## Tuning the share of Te replaced by O to reach a chosen lattice parameter a for ZnTe (zinc blende)

The exercise asked at which share of Te replaced by O the lattice parameter a of ZnTe (zinc blende) reached 5.8045 Å, within 0.0800 Å. Calculations with PBE in GPAW were used to answer it. Calculations were limited to the settings 0, 25, 75 and 100 %.

We began at 75 % and obtained 5.0090 Å. The value was too low. Since one run could not tell us the direction, we tried 0 % next and obtained 6.1682 Å. A straight line through the last two runs reached the target at about 24 %. The nearest available setting was 25 %, which gave 5.7822 Å. The value was within the tolerance of the target, which ended the search.